Searching among crystals of four elements for a wanted mean nearest-neighbour distance

In this part I wanted to find out which of 11 crystals of four elements has a mean nearest-neighbour distance of 3.0016 Å, within 0.0300 Å. I calculated the mean nearest-neighbour distance for one candidate at a time with WC in SIESTA.

The table below lists the mean atomic mass of each candidate, which was already known.

```json
[
  {"candidate": "BaNiTeS", "structure": "Pmm2", "mean atomic mass (u)": 88.9},
  {"candidate": "HfTiPb2O6", "structure": "Amm2", "mean atomic mass (u)": 73.7},
  {"candidate": "K2AlAuI6", "structure": "P4/mmm", "mean atomic mass (u)": 106.4},
  {"candidate": "NaLiTa2O6", "structure": "R3", "mean atomic mass (u)": 48.8},
  {"candidate": "Zn3CdHgS5", "structure": "R3m", "mean atomic mass (u)": 66.9},
  {"candidate": "Cu2HgGeS4", "structure": "I-42m", "mean atomic mass (u)": 66.1},
  {"candidate": "Al2In2AsP3", "structure": "Pmm2", "mean atomic mass (u)": 56.4},
  {"candidate": "ScCuNF", "structure": "P3m1", "mean atomic mass (u)": 35.4},
  {"candidate": "Ti5NiSi2B", "structure": "Amm2", "mean atomic mass (u)": 40.6},
  {"candidate": "ZrHfNb2O8", "structure": "Pm", "mean atomic mass (u)": 48.6},
  {"candidate": "ScInSi2O7", "structure": "C2", "mean atomic mass (u)": 29.8}
]
```

Since earlier results for crystals of four elements show that a higher mean atomic mass mostly means a larger mean nearest-neighbour distance, I used the mean atomic mass to decide where to look next.

1. My first calculation was for BaNiTeS, with a result of 2.6139 Å.
2. This was too low, so I chose a crystal with a higher mean atomic mass next: K2AlAuI6, whose mean atomic mass is 106.4 u. It gave 3.0182 Å.

So this is the crystal I was searching for, and I stopped at this point.